Find the strain along [001] under uniaxial stress for which the volume per atom of YSc4N5 (I4/mmm) is 11.949 Å³, to within 0.007 Å³. The volume per atom comes from PBEsol calculations in VASP 6.6.1. The available settings are -1, -0.5, 0, +0.5 and +1 %. There are no runs at any other setting.

The first calculation, at 0 %, yields 11.875 Å³. Current value: too low. The physics says that stretching a crystal usually gives it more volume, so the next setting is +0.5 %, and it yields 11.911 Å³. A linear estimate from the last two runs gives about +1.03 %. The closest available setting is +1 %, and it gives 11.947 Å³. That meets the target of 11.949 Å³ within the tolerance, which ends the search.